Runs with PBEsol in GPAW 26.7.0 determine at which biaxial strain in the (11-20) plane the density of Al4Ag (P-6m2) comes to 4.465 g/cm³, within 0.008 g/cm³. Runs are possible only at the following settings: -2, -1, 0, +1 and +2 %.

The first run, at 0 %, gives 4.379 g/cm³.

So far the result is too low, and because stretching a crystal usually lowers its density, the search moves to −2 %: 4.469 g/cm³. That is close enough to the target, so the search stops here.